The question is at which biaxial strain in the (0001) plane the strain normal to the plane of Mo4Te4Se3S (P3m1) reaches 0.840 %, within 0.090 %. Calculations with LDA in CP2K answer it. No runs can be made at settings other than -1.6, -0.8, +0.8 and +1.6 %.

The first run is made at +1.6 %. It gives -0.852 %. The last result was too low. It follows from physics that a crystal that is stretched in a plane usually gets thinner across it. The search accordingly proceeds to +0.8 %. The run gives -0.417 %. By a straight line through the last two points, the target lies near -1.51 %. -1.6 % is the nearest setting available. It yields 0.868 %. This matches the target of 0.840 % closely enough. The search ends.